Biaxial strain in the (111) plane as a route to a target mean nearest-neighbour distance in SrTiO3 (cubic perovskite)

Which biaxial strain in the (111) plane gives SrTiO3 (cubic perovskite) a mean nearest-neighbour distance of 2.07 Å, within 0.01 Å, is determined here by calculations with PBEsol in GPAW 26.7.0. Runs could be performed at -3, -2, -1 and 0 % and at no other settings.

Starting at 0 %, the value obtained is 2.11 Å. Here the value was too high, and stretching a crystal usually moves its atoms apart. The next setting chosen on that basis was -1 %, giving 2.10 Å. The last step went the right way but not far enough, so the next run is at -2 %, further on. It gives 2.09 Å. Continuing in the same direction to -3 % gives 2.07 Å, since the last step did not go far enough. Since this is within the tolerance of the target value, the search was complete after four runs.